## A crystal with the wanted shear modulus among crystals of space group P2/m that contain tungsten

The question was which of 11 crystals of space group P2/m that contain tungsten has a shear modulus of 64.58 GPa, within 5.00 GPa. I calculated the shear modulus one candidate at a time with PET-OMat-S in UPET. From calculations done before, the formation energy of each candidate is as follows:

| candidate | formation energy (eV/atom) |
|---|---|
| Nb3W | −0.0033 |
| W3MoSi8 | −0.3711 |
| VWCN | −0.4195 |
| WMo3 | −0.0058 |
| Ti3Al6Ni2W | −0.3899 |
| TaNbW2C4 | −0.1663 |
| AgW3 | 0.4681 |
| TaVW2 | −0.0542 |
| Al3WN4 | −0.7074 |
| HfWMo2N4 | −0.6727 |
| VCrW2N4 | −0.5363 |

To choose, I relied on what earlier results show for crystals of space group P2/m that contain tungsten: where the formation energy is higher, the shear modulus is mostly lower.

First up was WMo3, with a result of 120.47 GPa.

Too high, so I picked AgW3, whose formation energy of 0.4681 eV/atom is higher. Its result was 67.13 GPa.

This one fits, and the search ended after two runs.